# Finding the biaxial strain in the (0001) plane that gives Ca2N (R-3m) a chosen product of resistivity and mean free path

This example asks at which biaxial strain in the (0001) plane the product of resistivity and mean free path of Ca2N (R-3m) equals 31.36 ×10⁻¹⁶ Ω m², to within 0.04 ×10⁻¹⁶ Ω m². We answer it by calculations in the unnamed plane-wave code with PBEsol. Calculations are available only at the following settings: -1.5, -0.75, 0, +0.75 and +1.5 %.

The first run, at 0 %, gives 31.48 ×10⁻¹⁶ Ω m².

The result is too high, but one run says nothing about the direction. A second run at +0.75 % gives 31.67 ×10⁻¹⁶ Ω m².

If we draw a straight line through the last two results, it meets the target near -0.47 %. We run at -0.75 %, the closest setting available, and obtain 31.29 ×10⁻¹⁶ Ω m².

The target of 31.36 ×10⁻¹⁶ Ω m² lies between the results for -0.75 % and 0 %, which are neighbouring settings, but neither result is within the tolerance. The closer of the two is -0.75 %, at 31.29 ×10⁻¹⁶ Ω m². A straight line between the two results reaches the target at about -0.47 %.